Using GPAW 26.7.0 with HSE06@PBE, we look for the biaxial strain in the (0001) plane at which the band gap of Al2S3 (R-3c) comes to 3.28 eV, to within 0.01 eV. Relaxation of the structures had been done with PBE ahead of these runs. At settings other than -3, -1.5, 0 and +1.5 %, no runs can be done.

At 0 %, the first run gives 3.36 eV.

That is too high, and one run does not show which way to go, so a second run follows at -1.5 %. It gives 3.28 eV. The target of 3.28 eV is met within the tolerance, and the search is complete after two runs.